Task: among 12 crystals of three elements, find one with a maximum atomic spin moment of 2.667 μB, within 0.100 μB. The maximum atomic spin moment is calculated one candidate at a time with AM05 in VASP 6.6.1.

For each candidate, earlier calculations have already given the mean nearest-neighbour distance:

| candidate | mean nearest-neighbour distance (Å) |
|---|---|
| TaCrN2 (P4/mmm) | 2.107 |
| Fe2Co3Pt3 (P-4m2) | 2.564 |
| LaCrO3 (cubic perovskite) | 2.086 |
| MnPtSb (half-Heusler) | 2.656 |
| VCuO2 (P6_3/mmc) | 1.894 |
| CoNiC2 (P4/mmm) | 2.130 |
| Fe2CoSn (F-43m) | 2.547 |
| In2NiS4 (spinel) | 2.333 |
| MnAg2N2 (P-3m1) | 2.164 |
| GaFe2Co (F-43m) | 2.438 |
| FeCoNi2 (R-3m) | 2.453 |
| Mn2Ni5Pt (P4/mmm) | 2.489 |

In earlier results on crystals of three elements, mean nearest-neighbour distances and maximum atomic spin moments mostly rise together: a larger mean nearest-neighbour distance, a larger maximum atomic spin moment. That guides the choice.

A first run on MnPtSb returns a maximum atomic spin moment of 3.768 μB.

The last result is above the target, so the search moves to a smaller mean nearest-neighbour distance. GaFe2Co, with 2.438 Å, gives 2.523 μB.

A straight line through the last two results puts the target at a mean nearest-neighbour distance of about 2.463 Å. Closest among those left is FeCoNi2 (2.453 Å), which gives 2.370 μB.

The result for FeCoNi2 moved away from the target, against the rule of thumb. Mean nearest-neighbour distance is not all that counts. To bring the value up, the next candidate has a larger mean nearest-neighbour distance: Fe2CoSn (2.547 Å). It returns 2.681 μB.

Done in four runs: this crystal is the one that was looked for.